The task: find among 9 crystals of three elements one whose transverse speed of sound is 2.114 km/s, within 0.100 km/s. I worked through the candidates one at a time with PET-OMAD-S in UPET. Before choosing, it helps to look at the mean nearest-neighbour distance of the candidates, which earlier calculations have already supplied. The table below gathers them.

```
candidate         mean nearest-neighbour distance (Å)
Hf3TiC4 (Pm-3m)                                  2.27
Zn4Te3S (P-43m)                                  2.47
Pd3PtAs8 (R-3)                                   2.45
LiNO3 (R-3c)                                     1.43
Mo2SiC (P-6m2)                                   2.28
Ti3GaN4 (Pm-3m)                                  2.11
Cd3HgTe4 (P-4m2)                                 2.81
ZnCd2Se3 (I-4m2)                                 2.54
Be5SeS4 (I-4m2)                                  2.11
```

To pick the next candidate, I leaned on a pattern seen in earlier results for crystals of three elements: where the mean nearest-neighbour distance is larger, the transverse speed of sound is mostly lower.

I started with Pd3PtAs8, which gives 2.667 km/s.

Since the value is too high, I chose Zn4Te3S, with a mean nearest-neighbour distance of 2.47 Å, which is larger. The result is 2.122 km/s.

This crystal fits the target of 2.114 km/s, and I stopped there after two runs.